The task is to pick, from 14 crystals of space group Cm, the one whose mean nearest-neighbour distance is 2.5949 Å within 0.0200 Å. We work through the candidates one by one, using r2SCAN in VASP. The table below gives the mean atomic mass of each candidate, which we know beforehand.

```
candidate    mean atomic mass (u)
TiTa5N3                     110.5
Ga3AlAs4                     67.0
YScGa4N6                     41.4
WMo7N8                       60.5
Ta2Nb4S15                    57.8
Zn2Cd3Se2S3                  72.2
Nb2W2Mo                     129.9
ScAl2InSe6                   68.8
Ta3Ge3SnC                   111.4
AlGa3Sb2N2                   63.5
AlGa2InP3N                   48.5
CaMgMo2N6                    34.0
In2CdSnAs3P                  89.6
Au4As5P                     119.3
```

A useful pattern from earlier results: among crystals of space group Cm, a higher mean atomic mass mostly comes with a larger mean nearest-neighbour distance. We will use this as a guide.

1. The first candidate is Ga3AlAs4, and its mean nearest-neighbour distance comes out as 2.4524 Å.
2. We are below the target, so we go to In2CdSnAs3P, whose mean atomic mass of 89.6 u is higher. This gives 2.5809 Å.

This lies within the tolerance, so the search ends with this crystal.